### Determination of the share of Se replaced by S yielding a specified lattice parameter c for InCuSe2 (I-42d)

The question is at which share of Se replaced by S the lattice parameter c of InCuSe2 (I-42d) comes to 11.194 Å, within 0.030 Å. It was answered by calculations with HSE06 using the unnamed code. Calculations can be performed only at the following settings: 0, 25, 50, 75 and 100 %.

The search was begun at 0 %, where 11.716 Å was obtained. Since the first run, at the outermost setting, gave too high a value, only one direction was left open. Accordingly, 25 % was examined next, and 11.575 Å was obtained. A linear estimate from the last two runs places the target near 93 %. The run was made at 100 %, the closest setting available, and gave 11.188 Å. With this, the target was reached to within the tolerance after three runs in total.